## Screening crystals of space group Pmma by formation energy

Looking for a formation energy of -2.336 eV/atom within 0.100 eV/atom among 13 crystals of space group Pmma, calculating one candidate at a time with PBE+U in VASP 6.6.1.

The mean atomic mass of each candidate is already known:

```
candidate   mean atomic mass (u)
SrSmNi2O5                  48.37
CsScMn2F10                 34.12
GdIn4Pt                   135.27
SrLuNi2O5                  51.11
RbMn2InF10                 35.72
KV2InF10                   31.84
BaNdFe2O5                  52.58
EuAl4Co                    53.14
CsIn2FeF10                 43.46
SrScFe2O5                  36.03
GdIn3AgRh                 118.75
RbV3F10                    30.59
Eu2Ni3Ge2                  89.32
```

Among crystals of space group Pmma, a higher mean atomic mass mostly goes with a higher formation energy in earlier results. We use that to guide the choice.

1. We started with CsScMn2F10. Its formation energy comes out at -3.170 eV/atom.
2. That falls short. Trying a higher mean atomic mass with EuAl4Co (53.14 u) gives -0.417 eV/atom.
3. From a straight line through the last two results, we'd want a mean atomic mass near 39.88 u. CsIn2FeF10 comes nearest (43.46 u) and gives -2.840 eV/atom.
4. The linear estimate points to a mean atomic mass of about 45.47 u. Closest among the rest is SrSmNi2O5, with 48.37 u. Result: -2.288 eV/atom.

This is the crystal we were looking for, found after four runs.